Task: find the strain along [100] under uniaxial stress at which the uniaxial stress of TiVGe4 (F222) reaches −1.2 GPa, within 0.2 GPa. Each run calculates the uniaxial stress with PET-MAD-S 1.6 in UPET 0.3.1. The available settings are -1.6, -0.8, +0.8 and +1.6 %. Runs at other settings are not possible.

At −1.6 %, the first calculation gives −2.8 GPa. The current value is too low. Since more stretching needs more tensile stress, the next run uses +0.8 %, which gives 1.2 GPa.

A straight line through the last two runs reaches the target at about −0.64 %. The nearest available setting, −0.8 %, gives −1.3 GPa. That is close enough to −1.2 GPa, and no further runs are made.